The question here is at which biaxial strain in the (10-10) plane the density of WB2 (P6_3/mmc) reaches 12.621 g/cm³, within 0.020 g/cm³, and we answer it with PBE calculations in GPAW. The settings open to us are -2.4, -1.6, -0.8 and 0 %, and no runs are possible in between.

A first run at 0 % comes out at 12.321 g/cm³.

Our current value is too low. Physics points the way here: stretching a crystal usually lowers its density. Following that, we moved to -1.6 % and obtained 12.613 g/cm³. This meets the tolerance, and the search is finished.